For ZrHfGe2O8 (I-4), the question is which biaxial strain in the (001) plane brings the density to 7.224 g/cm³ within 0.020 g/cm³. Calculations with PBE in VASP 6.6.1 were used to find out. Only a fixed set of settings was available for the calculations, namely -2, -1, 0, +1 and +2 %, so the answer has to be one of these.

The first run, at −1 %, gives 7.137 g/cm³. It is known that stretching a crystal usually lowers its density. As the result up to this point was too low, this pointed towards −2 %, which gave 7.216 g/cm³. Since this is within the tolerance, the search stopped at this point, having taken two runs.